Here the search runs over 8 crystals that contain ruthenium, seeking a degree of spin polarisation near the Fermi level of 52 % within 2 %. We compute one candidate at a time, with HSE06 in the unnamed plane-wave code.

We already have the mean atomic mass for all candidates. These values are listed here.

| candidate | structure | mean atomic mass (u) |
|---|---|---|
| Ni2Ru2SiGe | P4mm | 70.04 |
| Ba2SrRuSe6 | R-3 | 93.72 |
| Fe7Ru | Fm-3m | 61.50 |
| Ba2SrRuS6 | R-3 | 65.57 |
| Sr2LiRuO6 | I4/m | 37.92 |
| Ca2LiRuO6 | I4/m | 28.42 |
| NiRuGe | P4/nmm | 77.46 |
| Fe2RuSn | F-43m | 82.87 |

For crystals that contain ruthenium, previous results suggest that the degree of spin polarisation near the Fermi level is mostly lower where the mean atomic mass is higher. The choice is guided by this.

We calculate Sr2LiRuO6 first and obtain 100 %. Too high. The next candidate, NiRuGe, has a higher mean atomic mass (77.46 u) and gives 47 %. A linear estimate based on the last two results suggests a mean atomic mass of about 73.73 u. We therefore calculate Ni2Ru2SiGe, whose mean atomic mass of 70.04 u is the nearest remaining, and find 51 %. So this crystal is the answer, matching 52 % closely enough.